Exercise: the estimated Vickers hardness of Al5InSb6 (Pm) as a function of the share of Sb replaced by As

Using UPET and PET-MAD-S 1.6, we search for the share of Sb replaced by As at which Al5InSb6 (Pm) reaches an estimated Vickers hardness of 3.9 GPa within 0.1 GPa. Calculations are available only at the following settings: 16.7, 66.7, 83.3 and 100 %.

The first run, at 100 %, gives 5.5 GPa.

Here the first result is too high, and it came from an extreme setting. That leaves settings on one side only. Taking 83.3 % next, we obtain 5.2 GPa.

A straight line through the last two runs reaches the target at about 11 %. The nearest available setting is 16.7 %, which gives 4.0 GPa.

This is within the tolerance, so the search ends.